Which biaxial strain in the (100) plane gives ZnCu2GeS4 (Ama2) a strain normal to the plane of 1.74 %, to within 0.20 %? PBEsol runs in VASP 6.6.1 settle this. The accessible settings are limited to -1.5, -0.75, +0.75 and +1.5 %.

Starting at +0.75 %, the result is -0.84 %.

So far the value is too low, and a crystal that is stretched in a plane usually gets thinner across it. Hence the next run uses -1.5 %. Result: 1.75 %. This matches the target of 1.74 % within the tolerance, so the search ends after two runs.